The aim is to find the biaxial strain in the (0001) plane that brings the minimum direct gap of AlAgS2 (P6_3/mmc) to 2.31 eV, to within 0.03 eV. Each run is a calculation with r2SCAN+D3(BJ) in the unnamed plane-wave code. The geometries come from an earlier relaxation with r2SCAN. Calculations are available only at 0, +1, +2 and +3 %.

A first run at +3 % yields 2.54 eV. The search began at the end of the range of settings, where the result came out too high. This leaves settings on one side only. With +2 % the calculation gives 2.51 eV.

The direction was right, but the step was too short. A run at +1 %, further along, gives 2.39 eV. A linear estimate from the two latest runs gives about +0.3 %. Running at 0 %, the closest available setting, yields 2.26 eV. The search ends without a match. Between 0 % and +1 %, two adjacent settings, the result crosses the target of 2.31 eV, although neither comes within the tolerance. Of the two, 0 % comes closest with 2.26 eV. Interpolating linearly gives a setting of about +0.4 %.